### Selecting a crystal by elastic constant C12 from crystals of space group Pm-3m

Of 11 crystals of space group Pm-3m, one is sought whose elastic constant C12 comes to 114 GPa, within 6 GPa. Each candidate is calculated in turn with PBE in CP2K 2026.2.

Each candidate's mean nearest-neighbour distance, as found in earlier calculations, appears in the table below.

| candidate | mean nearest-neighbour distance (Å) |
|---|---|
| Zr3InN4 | 2.3310 |
| TiGa3N4 | 2.1573 |
| Al3RhN | 2.1400 |
| RhRu3N | 2.1661 |
| Ca3GeP | 2.9383 |
| Sc3AlSi | 2.6927 |
| Ca3GeAs | 2.9931 |
| La3PbC | 2.8547 |
| Hf4C3N | 2.3053 |
| Ca3GeN | 2.6292 |
| Rb4Br3Cl | 3.4810 |

Among crystals of space group Pm-3m, a larger mean nearest-neighbour distance has mostly gone with a lower elastic constant C12 in earlier results, and the search uses this as a guide.

1. Starting with Al3RhN, the result is 149 GPa.
2. The result is too high. A crystal with a larger mean nearest-neighbour distance follows, Zr3InN4 at 2.3310 Å, and gives 115 GPa.

The result lies within the tolerance, so this crystal is the one sought. The search took two runs.